## Looking for the right band gap among crystals of three elements

Calculations with SCAN in VASP 6.6.1 are made one candidate at a time, to find which of 12 crystals of three elements has a band gap of 2.23 eV, within 0.20 eV. The structures themselves come from an earlier relaxation with r2SCAN.

For every candidate, the mean atomic mass is known in advance, as follows.

| candidate | structure | mean atomic mass (u) |
|---|---|---|
| ZnSnO2 | I4_1/amd | 54 |
| GeSnP2 | I-42d | 63 |
| BaTiS3 | P4mm | 56 |
| MoSi3C4 | P3m1 | 29 |
| Mg2SnF6 | P-62m | 31 |
| MgZn2O3 | I4/mmm | 34 |
| Ca4As2O | I4/mmm | 47 |
| ZnHgSe2 | Cm | 106 |
| Si5SnC6 | Cm | 28 |
| Ta3W3N4 | P4mm | 115 |
| K2WO4 | C2/m | 47 |
| VWGe4 | C2/m | 88 |

Earlier results for crystals of three elements show that those with a higher mean atomic mass mostly have a smaller band gap, which helps guide the choice.

The search starts with Mg2SnF6, which gives 4.43 eV. Too high, then. Next is GeSnP2, whose mean atomic mass of 63 u is higher, and it yields 0.00 eV. To bring the value up, a crystal with a lower mean atomic mass is chosen: MgZn2O3, at 34 u. It gives 2.16 eV. This crystal fits, and the search ends here.